Here is the question. At which biaxial strain in the (110) plane does the maximum atomic spin moment of BaMn2As2 (I4/mmm) reach 3.090 μB, within 0.008 μB? We answer it with PBEsol calculations in the unnamed code. There are runs at 0, +1, +2 and +3 %. Those are the only settings we can use.

We start at 0 %. The result is 3.075 μB. At the extreme setting used first, the computed value is too low. The remaining settings lie on a single side, and +1 % is taken next. It gives 3.114 μB. The target 3.090 μB is between two neighbouring settings, 0 % and +1 %. Each result is outside the tolerance. The closer of the two is 0 %, which gives 3.075 μB. If we connect the two results with a straight line, it reaches the target at about +0.4 %.